What biaxial strain in its plane brings the mean nearest-neighbour distance of Mo2TeSe2S (single layer) to 2.563 Å? We accept anything within 0.001 Å and find it with PBE calculations in GPAW. Keep in mind that runs are possible only at 0, +0.75, +1.5 and +3 %, and at no other setting.

First we try 0 %. The result is 2.550 Å.

The value so far is too low. We know that stretching a crystal usually moves its atoms apart, so the next setting should be on the side this points to. That is +1.5 %, and it gives 2.557 Å.

The linear estimate from the last two runs is about +2.79 %. We take +3 %, the nearest setting we have, which gives 2.564 Å.

This is close enough to 2.563 Å, and we can stop after three runs.